## Search over pressure for a target lattice parameter a of CuScO2 (R-3m)

For CuScO2 (R-3m), the pressure was sought at which the lattice parameter a equalled 3.1448 Å to within 0.0030 Å. The lattice parameter a was calculated with rigid-ion Morse using LAMMPS 22 Jul 2025. No settings other than 0, 1.5, 3, 4.5 and 6 GPa could be used for the runs.

At 0 GPa, the initial calculation yielded 3.1728 Å.

The current value was too high, and because pressure usually shortens the lattice parameters, the search turned to the side this implied. At 1.5 GPa the result was 3.1583 Å.

A linear estimate put the target at approximately 2.9 GPa. The closest setting that could be used was 3 GPa, where the result was 3.1446 Å.

As this was within the tolerance, the search stopped at that point.

The runs described above are listed below in the order in which they were made.

| pressure (GPa) | a (Å) |
|---|---|
| 0 | 3.1728 |
| 1.5 | 3.1583 |
| 3 | 3.1446 |